## Setting the ionisation energy of Bi2Te3 (single layer): a search over share of Te replaced by S

Target: an ionisation energy of 5.555 eV for Bi2Te3 (single layer), within 0.040 eV. Variable: share of Te replaced by S. Method: PBE+rVV10L in VASP. Geometry relaxation was done separately, with PBE. The available settings are limited to 0, 50, 83.3 and 100 %.

Starting at 83.3 %, the calculation gives 6.337 eV. Above target, direction not yet known. A second run at 100 % yields 6.477 eV. The last change took the value away from the target. At 50 %, on the other side, the result is 5.577 eV. The result lies within tolerance. Total: three runs.